At which strain along [111] under uniaxial stress does the mean nearest-neighbour distance of SiC (zinc blende) reach 1.8933 Å, within 0.0005 Å? I answer this with PBEsol calculations in GPAW. I can only run the calculations at 0, +1.5, +3 and +4.5 %, so the answer must be picked from these settings.

At 0 %, the first result is 1.8899 Å.

With the value too low, I look at what we know: stretching a crystal usually moves its atoms apart. This points me to +3 %, and that run gives 1.8965 Å.

Drawing a straight line through the last two results, I expect the target near +1.5 %. I run the closest available setting, +1.5 %, and get 1.8933 Å.

This meets the target of 1.8933 Å within the tolerance, and the search stops.